### Minimum direct gap of AlAs (zinc blende) as a function of biaxial strain in the (001) plane

Aim: to find the biaxial strain in the (001) plane at which the minimum direct gap of AlAs (zinc blende) reaches 1.810 eV, within 0.006 eV. Method: LDA calculations in GPAW 26.7.0. No relaxation was performed at this stage. The structures had already been relaxed with PBEsol. The protocol allows calculations at -3, -2, -1 and 0 % and at no intermediate or further settings.

Run 1, at 0 %, gives 1.768 eV. Since the result at the extreme setting was already too low, the search continues on the one remaining side with −2 %, which gives 1.850 eV.

A straight line through the last two runs reaches the target at about −1.0 %. The nearest available setting is −1 %, which gives 1.812 eV. The result agrees with the target of 1.810 eV to within the tolerance, so the search is complete after three runs.

The runs described above are listed below in the order in which they were carried out.

\begin{tabular}{lr}
\hline
strain (\%) & minimum direct gap (eV) \\
\hline
0 & 1.768 \\
-2 & 1.850 \\
-1 & 1.812 \\
\hline
\end{tabular}